# Finding the strain along [1-100] under uniaxial stress that gives BiSb3Te5Se (R3m) a chosen volume per atom

At what strain along [1-100] under uniaxial stress does the volume per atom of BiSb3Te5Se (R3m) reach 30.853 Å³, within 0.030 Å³? Calculations with PBE+D3(BJ) in the unnamed code answer this. The available settings are -3, -1.5, 0, +1.5 and +3 %. No others can be computed.

Start at 0 %. This gives 31.029 Å³.

So far the result is too high. We know that stretching a crystal usually gives it more volume. That points to -1.5 %, which gives 30.874 Å³. The target is 30.853 Å³, and this result lies within the tolerance. We stop here.